Using r2SCAN in the unnamed plane-wave code, we look for the strain along [100] under uniaxial stress that brings the density of LaSO (Cmce) to 5.33 g/cm³, allowing a tolerance of 0.01 g/cm³. Calculations are available only at the following settings: -1.5, -0.75, 0, +0.75 and +1.5 %.

The first run, at 0 %, gives 5.29 g/cm³. The current value is too low, and the physics offers a clear guide here: stretching a crystal usually lowers its density. Following this, the search turns to -0.75 %, where the value is 5.31 g/cm³. A linear estimate from the last two results places the target near -1.50 %. We therefore run at -1.5 %, the closest available setting, and obtain 5.33 g/cm³. That result is close enough to the target, so no further runs are needed. In total the search took three runs.